## Volume per atom of Si (I4_1/amd) as a function of strain along [110] under uniaxial stress

Calculations with MACE-MPA-0 in MACE are used to locate the strain along [110] under uniaxial stress at which the volume per atom of Si (I4_1/amd) equals 15.30 Å³ to within 0.02 Å³. Runs are available only at 0, +1.5, +3 and +4.5 %.

A first calculation at 0 % yields 15.18 Å³. The current value is too low, and stretching a crystal usually gives it more volume. This points to +1.5 % as the next setting. It gives 15.30 Å³. The search is complete after two runs, since this value is within the tolerance.